### Identification of a crystal with a specified surface energy among films with (10-10) faces

Calculations with PET-OMat-S in UPET 0.3.1 were run one candidate at a time to find which of 11 films with (10-10) faces gives a surface energy of 2.130 J/m² within 0.060 J/m².

From earlier calculations, the mean nearest-neighbour distance was available for every candidate:

| candidate | crystal structure | film | mean nearest-neighbour distance (Å) |
|---|---|---|---|
| KBiS2(10-10) | R-3m | 7.2 Å | 2.71 |
| AlGa5N6(10-10) | P31m | 4.8 Å | 1.87 |
| AlN(10-10) | wurtzite | 10.7 Å | 1.85 |
| Al2CuIr(10-10) | P6_3mc | 3.6 Å | 2.45 |
| TiAgGe(10-10) | P-62m | 11.7 Å | 2.62 |
| HfN(10-10) | NiAs type | 8.2 Å | 2.22 |
| ZrTi2(10-10) | P6/mmm | 16.1 Å | 2.78 |
| ZrTi2N3(10-10) | P-3m1 | 10.6 Å | 2.06 |
| Sc2InN3(10-10) | P-3m1 | 11.3 Å | 2.14 |
| Ni(10-10) | hcp | 6.4 Å | 2.41 |
| CoCuSn2(10-10) | P-3m1 | 6.9 Å | 2.54 |

The choice was guided by earlier results for films with (10-10) faces, among which a larger mean nearest-neighbour distance mostly went with a lower surface energy.

The search started with KBiS2(10-10), which gave 0.448 J/m². Since the value fell short of the target, AlN(10-10) was chosen for its smaller mean nearest-neighbour distance of 1.85 Å. The result was 2.159 J/m². This crystal satisfied the criterion, and the search was closed.